The search concerned W (bcc): at which pressure would its volume per atom be 15.21 Å³, within 0.03 Å³? It was carried out with PBEsol in Quantum ESPRESSO. Calculations could be performed at 0, 4, 8 and 12 GPa, and at these settings alone.

The value obtained in the first run, at 0 GPa, was 15.66 Å³.

The current result was too high. As pressure lowers the volume per atom, the setting was moved to 8 GPa, where the value came out at 15.30 Å³.

The value had moved the right way but not far enough. The next run was made further along, at 12 GPa, and gave 15.14 Å³.

The results for 8 GPa and 12 GPa, two neighbouring settings, bracketed the target of 15.21 Å³ without either lying within the tolerance, so no setting was found. The closest result, 15.14 Å³, came from 12 GPa. A linear estimate put the crossing at about 10.2 GPa.